Among 12 point defects in crystals that contain phosphorus, the aim was to find one with a change in volume per atom of 1.30 %, within 0.10 %. Each candidate was calculated separately with PBEsol in the unnamed code.

The following table gives the distance to the site's neighbours of the candidates, which had been calculated earlier.

\begin{tabular}{lrrr}
\hline
candidate & crystal structure & defect & mean distance to neighbours (Å) \\
\hline
AlP & zinc blende & Se-doped, cell of 54 atoms & 2.527 \\
InP & zinc blende & Be-doped, cell of 32 atoms & 2.215 \\
HfCu2P2 & P-3m1 & Ta-doped, cell of 30 atoms & 2.597 \\
KInP2S7 & C2 & Si-doped, cell of 33 atoms & 2.136 \\
MoP & WC type & W-doped, cell of 36 atoms & 2.442 \\
Ga7InP8 & I-4m2 & Se-doped, cell of 32 atoms & 2.549 \\
ZnSnP2 & I-42d & Y-doped, cell of 32 atoms & 2.662 \\
ZnSiP2 & I-42d & Sb-doped, cell of 32 atoms & 2.546 \\
Ga6Sb3As2P & Cm & Te-doped, cell of 24 atoms & 2.721 \\
GaIn2AsP2 & Cm & Cd-doped, cell of 36 atoms & 2.543 \\
Ga2AsP & Cm & Ge-doped, +2\% biaxial strain in the (010) plane, cell of 32 atoms & 2.466 \\
WP2 & Cmc2\_1 & 4.17\% C & 1.883 \\
\hline
\end{tabular}

Earlier results showed a trend for point defects in crystals that contain phosphorus: those with a larger distance to the site's neighbours mostly had a larger change in volume per atom. This guided which candidate was tried.

I started with Ge-doped Ga2AsP, which gave 0.41 %. The value was too low. The next candidate therefore had a larger distance to the site's neighbours: Ta-doped HfCu2P2, with 2.597 Å, which gave -0.86 %. For Ta-doped HfCu2P2, the result went the wrong way, against the rule of thumb. The distance to the site's neighbours was therefore not the whole story, and the search continued. Because the result was too low, the search turned to a larger distance to the site's neighbours. Te-doped Ga6Sb3As2P, with a distance to the site's neighbours of 2.721 Å, gave 1.29 %. Since this was close enough to 1.30 %, this crystal was the one looked for and the search ended after three runs.